Runs with PBEsol in VASP are used to find the strain along [001] under uniaxial stress at which WO3 (ReO3 type) has a uniaxial stress of -5.9 GPa, to within 1.0 GPa. Calculations are available only at the following settings: -1.6, -0.8, +0.8 and +1.6 %.

The first setting tried is -1.6 %, and the value there is -11.2 GPa. It is known that more stretching needs more tensile stress. With the current value too low, the next run therefore uses -0.8 % and returns -5.4 GPa. That is close enough to -5.9 GPa, and no further runs are made. In total two runs were needed.